### Which of the crystals of three elements has the wanted density

There are 12 crystals of three elements to choose from. The aim is a density of 9.13 g/cm³, within 0.30 g/cm³. Candidates are calculated one after the other with PBE+D3(BJ) in the unnamed plane-wave code.

Below, the candidates appear with their known mean atomic mass.

| candidate | structure | mean atomic mass (u) |
|---|---|---|
| Zr3Se4S2 | P-3m1 | 72.63 |
| Hf3Se2S4 | C2/m | 91.29 |
| TaMoSe4 | P-6m2 | 98.80 |
| AlB2Sb3 | P-6m2 | 68.98 |
| Hf2CS2 | I4/mmm | 86.62 |
| AgSbBr4 | P3m1 | 91.54 |
| NbMoSe4 | Pmma | 84.12 |
| Au2BrF | I4_1md | 123.21 |
| W2Te3Se | P-3m1 | 138.24 |
| MoTeSe | P-3m1 | 100.84 |
| AlB2P3 | P-6m2 | 23.59 |
| ScB5N6 | P-6m2 | 15.25 |

Earlier results suggest a rule that holds for crystals of three elements. Where the mean atomic mass is higher, the density is mostly higher as well. We follow this rule in choosing candidates.

The starting candidate is AlB2Sb3. The value obtained is 5.24 g/cm³. The result lies below the target. We therefore turn to a crystal with a higher mean atomic mass: Au2BrF, at 123.21 u. Its value is 9.23 g/cm³. With this result the target is met. The search ends here.